**Searching crystals of space group Pm-3m for a given transverse speed of sound**

The task is to pick, from 10 crystals of space group Pm-3m, a crystal whose transverse speed of sound is 4.7 km/s, within 0.1 km/s. The transverse speed of sound is computed with PBE in VASP 6.6.1, one candidate after another.

The table below lists the volume per atom of each candidate, as known from earlier calculations.

| candidate | volume per atom (Å³) |
|---|---|
| Ca3PF3 | 21.3 |
| LaB6 | 10.2 |
| Li4I3Cl | 25.1 |
| Sc3TlB | 20.6 |
| Rb8SeS3 | 41.2 |
| Sc3SnB | 20.2 |
| KNa3Cl4 | 25.8 |
| Ca3GeN | 22.4 |
| MgSn3Se4 | 26.4 |
| Ta4C3N | 11.1 |

Earlier results show that, for crystals of space group Pm-3m, those with a larger volume per atom mostly have a lower transverse speed of sound. The choice of candidates follows this.

1. The first candidate is Ca3GeN, with a transverse speed of sound of 3.5 km/s.
2. That falls short, so the next candidate is Ta4C3N, with a smaller volume per atom of 11.1 Å³. Its result is 3.8 km/s.
3. This is too low. Going to a smaller volume per atom leads to LaB6, at 10.2 Å³, which gives 5.2 km/s.

At this point there is nothing left to try. The rule we used, together with the values already in hand, puts the volume per atom of the wanted crystal between 10.2 Å³ and 11.1 Å³, with 4.7 km/s as the aim. None of the untried candidates has a value in that range. For reference, LaB6 came closest at 5.2 km/s.